The question here is at which pressure the mean nearest-neighbour distance of Zr2TiSe5S (Cm) reaches 2.570 Å, within 0.001 Å. Calculations with r2SCAN+D3(BJ) in VASP answer it. Since the calculations can only be done at 0, 1, 2 and 4 GPa, the question really comes down to which of these settings gets closest.

I started at 0 GPa, which gives 2.577 Å. The current result is too high, and pressure usually brings the atoms closer together. Putting those two together, the next setting to try was 2 GPa. It gave 2.564 Å.

A straight line through the last two runs reaches the target at about 1.1 GPa. The nearest setting available is 1 GPa, which gives 2.570 Å. Since this is within the tolerance, the search is finished, with three runs in total.

If it helps, this table lists each run from the first to the last.

```
pressure (GPa)  mean nearest-neighbour distance (Å)
0                                             2.577
2                                             2.564
1                                             2.570
```